The question is which of 12 crystals of space group Amm2 has a shear modulus of 29 GPa. A tolerance of 3 GPa is allowed. Each candidate is calculated one at a time with PET-OMat-S in UPET.

The table gives the volume per atom for each candidate. These values come from earlier calculations.

| candidate | volume per atom (Å³) |
|---|---|
| AlIn3BiAs3 | 30.40 |
| Al2Ga2Sb3As | 28.42 |
| Th2LaCd3Ir3 | 22.98 |
| Ta3Nb4W2Mo | 17.53 |
| Si5GeSn2 | 24.25 |
| WMoSi3Ge | 14.03 |
| Co3Cu3Sn2 | 13.55 |
| FeCo3Ni4B4 | 8.70 |
| Al4CoNiPt2 | 13.42 |
| Mn2CrNi3P3 | 11.47 |
| FePtB2 | 9.45 |
| ZnCdCu4Ge2Se8 | 23.22 |

Among crystals of space group Amm2, a larger volume per atom mostly goes with a lower shear modulus. Earlier results show this. We use it to pick the next candidate.

1. We start with Mn2CrNi3P3. The result is 79 GPa.
2. The value is too high. We choose Th2LaCd3Ir3, whose volume per atom is larger, at 22.98 Å³. It returns 31 GPa.

Th2LaCd3Ir3 gives 31 GPa, which meets the target. The answer is Th2LaCd3Ir3, after two runs.